The task in this entry is to find the strain along [110] under uniaxial stress at which the density of Zr2Nb2N3 (I4/mmm) comes to 7.69 g/cm³, with a tolerance of 0.01 g/cm³. I use AM05 in SIESTA. Calculations can be done at 0, +1.2, +2.4 and +3.6 % and at no other settings.

Beginning with 0 %, I get 7.73 g/cm³. So far the result is too high. It is known that stretching a crystal usually lowers its density. This points me to +2.4 %, and that run gives 7.65 g/cm³. Drawing a straight line through the two latest results, I expect the target at roughly +1.2 %. The nearest setting I can use is +1.2 %. It gives 7.69 g/cm³. With this value inside the tolerance, the search is complete after three runs.

I list all runs described above in the order in which I made them.

| strain (%) | density (g/cm³) |
|---|---|
| 0 | 7.73 |
| 2.4 | 7.65 |
| 1.2 | 7.69 |